**Adjusting pressure to reach a target elastic constant C44 in CsAu (CsCl type)**

For CsAu (CsCl type), the pressure is varied until the elastic constant C44 comes to 13.2 GPa within 1.0 GPa, with each run calculated by PBEsol in Quantum ESPRESSO. We can run the calculations at 0, 1.5, 3 and 4.5 GPa, and at no other settings.

Starting at 0 GPa, the calculation gives 11.0 GPa.

Too low at the extreme setting means the remaining settings are all on one side. The next run uses 1.5 GPa and returns 16.0 GPa. Neither 0 GPa nor 1.5 GPa is close enough, although these neighbouring settings give results on either side of 13.2 GPa. Of the two, 0 GPa is closer, at 11.0 GPa. A linear estimate between them reaches the target at roughly 0.7 GPa.